This section looks among 12 crystals that contain caesium for one whose longitudinal speed of sound lies within 0.1 km/s of 2.9 km/s. Each candidate was calculated in turn with PET-OMAD-S in UPET. Earlier calculations give the volume per atom for every candidate, as shown below.

| candidate | structure | volume per atom (Å³) |
|---|---|---|
| Cs2InAgBr6 | Fm-3m | 32.522 |
| CsGeBr3 | R3m | 33.526 |
| Cs3KPd2Cl8 | Fmmm | 34.160 |
| CsPbBrCl2 | P4/mmm | 37.106 |
| Cs2AgSbCl6 | Fm-3m | 29.554 |
| Cs3RbBr4 | Pm-3m | 45.061 |
| Cs3BrCl2 | P-3m1 | 35.136 |
| Cs3KCl4 | Pm-3m | 38.974 |
| Cs3KF4 | Pm-3m | 24.813 |
| Cs2RbCl3 | P-3m1 | 32.290 |
| Cs4SnTe3S | R3m | 45.540 |
| CsBi2 | cubic Laves | 37.059 |

In earlier results for crystals that contain caesium, those with a larger volume per atom mostly had a lower longitudinal speed of sound. I relied on this when choosing the next candidate.

A first calculation for CsBi2 gave 2.4 km/s.

With the result too low, a smaller volume per atom was called for, and Cs2AgSbCl6 (29.554 Å³) came next, giving 3.3 km/s.

From the last two results, a linear estimate pointed to a volume per atom of about 32.890 Å³. Among the remaining candidates, Cs2InAgBr6 was closest, with 32.522 Å³, and its result was 2.9 km/s.

That places the crystal within the tolerance, and the search among the candidates ended there.